### Biaxial strain in the (0001) plane and the density of KSrCO3F (P-6m2): locating a target value

We want the density of KSrCO3F (P-6m2) to be 3.02 g/cm³, within 0.01 g/cm³. The question is which biaxial strain in the (0001) plane gives this. Calculations with SevenNet-0 in SevenNet 0.13.0 answer it. The allowed settings are -3, -2, -1 and 0 %. We cannot run a calculation at any other setting.

We start at 0 %. The result is 2.93 g/cm³. We have a value that is too low. It is known that stretching a crystal usually lowers its density. This points to -1 % as the next setting. That run gives 2.97 g/cm³. Fit a straight line to the last two points. The target falls at about -2.2 %. So the next run is at -2 %. It gives 3.02 g/cm³. That is within the tolerance, and no further run is needed.

The next table sums up every run described above. The order is the order of the runs.

```
strain (%)  density (g/cm³)
0                      2.93
-1                     2.97
-2                     3.02
```